**Biaxial strain in the (111) plane needed for a chosen density in ScRu (CsCl type)**

We look for the biaxial strain in the (111) plane at which ScRu (CsCl type) has a density of 7.517 g/cm³. A deviation of up to 0.010 g/cm³ is accepted. Each run is a PET-OMAD-S calculation with UPET 0.3.1. The list of possible settings is fixed: 0, +1, +2 and +3 %. Runs at other settings are not possible.

At 0 %, the first calculation gives 7.655 g/cm³. So far the result is too high. From physics, stretching a crystal usually lowers its density. The next setting is chosen on the side this points to. +2 % gives 7.521 g/cm³. This value is close enough to the target of 7.517 g/cm³. The search took two runs.